The question here is at which biaxial strain in the (001) plane the shear modulus of Be2C (antifluorite) comes to 226.64 GPa, to within 2.00 GPa. Calculations with PBEsol in Quantum ESPRESSO 7.5 are used to find it. Only the following settings can be computed: -1.6, -0.8, 0, +0.8 and +1.6 %.

Our starting point is −1.6 %. There the result is 255.77 GPa.

Too high at the first, end-of-range setting. That leaves settings on one side only. The next, −0.8 %, gives 247.13 GPa.

Fitting a straight line to the last two points, we expect the target at roughly +1.10 %. The closest available choice, +0.8 %, yields 229.75 GPa.

Since the last step went the right way without going far enough, we take +1.6 %, further along. It yields 221.05 GPa.

The search ends without a matching setting. The settings +0.8 % and +1.6 % are neighbours, and the target of 226.64 GPa lies between their results, but neither result falls within the tolerance. The closer of the two is +0.8 %, with 229.75 GPa. A straight line between the two results would reach the target at about +1.09 %.